## Matching a set maximum zone-centre phonon frequency without LO shift within crystals of four elements

Target: a maximum zone-centre phonon frequency without LO shift of 3426 cm⁻¹, give or take 100 cm⁻¹. Candidates: 14 crystals of four elements. Method: rVV10 in VASP 6.6.1, one crystal per run. Earlier calculations give the mean nearest-neighbour distance for each candidate, as follows.

| candidate | structure | mean nearest-neighbour distance (Å) |
|---|---|---|
| Ge4TeSe2S | Pm | 2.5888 |
| H4CN2O | P-42_1m | 1.0862 |
| TiSnSe2S2 | P3m1 | 2.5885 |
| WMoTe3S | P3m1 | 2.6683 |
| GeSb2Te2S2 | R3m | 2.8719 |
| As2TeH4C | P2_1/c | 1.6282 |
| ZnGe2SnO5 | P3m1 | 2.0595 |
| GaIn3Se3S | P3m1 | 2.6256 |
| Al4TeSeS2 | P3m1 | 2.4716 |
| PbSb2Te2S2 | R-3m | 3.0060 |
| H4CN2O | P2_12_12 | 1.0842 |
| HfZnGe2O5 | P3m1 | 2.0475 |
| Ca2TiSnO6 | P4mm | 2.0337 |
| H2SeC4N | P2_1/c | 1.2925 |

Earlier results for crystals of four elements show that those with a larger mean nearest-neighbour distance mostly have a lower maximum zone-centre phonon frequency without LO shift. That guides the choice here.

TiSnSe2S2 first. Its maximum zone-centre phonon frequency without LO shift is 317 cm⁻¹. Since that is too low, we pick a crystal with a smaller mean nearest-neighbour distance, namely H4CN2O (P2_12_12) at 1.0842 Å. It gives 3478 cm⁻¹. That fits, so the search stops with this crystal after two runs.